A target band gap among crystals of 5 elements

The search covers 14 crystals of 5 elements for a band gap of 5.25 eV, within 0.20 eV. Each candidate is run separately with mBJ in VASP. The structures were relaxed beforehand with PBE, a different method. Known mean atomic mass of the candidates:

```
candidate      structure  mean atomic mass (u)
Zn2Ga2CdGeO8          Cm                 41.66
ScAl4GaIn2N8          Cm                 35.27
NaZnP2HO7            P-1                 21.94
Mg4Zr2SiSnN8          P1                 33.66
CsKNaScF6           Pmmm                 35.39
AlGaIn3As2P3          Cm                 68.39
ScAlGa6In4N12         Cm                 46.57
Pb4TeSeSO           P2/m                135.43
SrHfTiPbO6          Pmmm                 61.72
KNaPt4Se3S3           Cm                 97.96
BaTiSnPbO6         F-43m                 60.71
YInSiGeO7             P1                 37.86
SrTiSnPbO6         F-43m                 55.74
NaTaAgSbO6            R3                 52.96
```

Earlier results for crystals of 5 elements show that a higher mean atomic mass mostly goes with a smaller band gap, which guides the choice. First up is KNaPt4Se3S3, at 1.47 eV. The result is too low. Next comes YInSiGeO7, whose mean atomic mass is lower (37.86 u). It gives 5.22 eV. YInSiGeO7 meets the target with 5.22 eV, after two runs.